The search is for one of 14 crystals that contain copper with an effective hole mass of 0.64 mₑ, give or take 0.04 mₑ. Each candidate is calculated in turn with GLLB-SC in GPAW 26.7.0. For the geometry, an earlier relaxation with PBEsol was used.

The table below collects the minimum direct gap of each candidate, taken from earlier calculations.

```
candidate           minimum direct gap (eV)
CsCu2I3 (Cmcm)                        3.866
CuCSN (P6_3mc)                        4.120
MgCu2SnS4 (I-4)                       1.507
GaCuI4 (I-4)                          3.191
TiCu4S4 (I-42m)                       2.900
ScCuS2 (P3m1)                         2.872
AlGaCu2Se4 (I-4)                      1.680
AlInCu2Se4 (I-4)                      1.366
CuBS2 (I-42d)                         3.055
CuAgO (Cmcm)                          1.679
CuPN2 (I-42d)                         4.121
Cu2AuI3 (P3m1)                        1.398
Cu4I3Cl (Cm)                          2.193
Cs2CuBiCl6 (Fm-3m)                    3.395
```

Earlier results for crystals that contain copper offer a useful guide: those with a larger minimum direct gap mostly have a larger effective hole mass as well.

The first candidate is Cu4I3Cl, with an effective hole mass of 0.51 mₑ.

That is too low, so the next pick has a larger minimum direct gap: ScCuS2, at 2.872 eV. It gives 0.56 mₑ.

The last two results, joined by a straight line, reach the target at a minimum direct gap of about 3.958 eV. Among the remaining crystals, CsCu2I3 is nearest with 3.866 eV, giving 0.86 mₑ.

A straight line through the last two results puts the target at a minimum direct gap of about 3.137 eV. Of the crystals left, GaCuI4 comes closest, at 3.191 eV, and it gives 0.66 mₑ.

So this is the crystal we set out to find, and it took four runs to get there.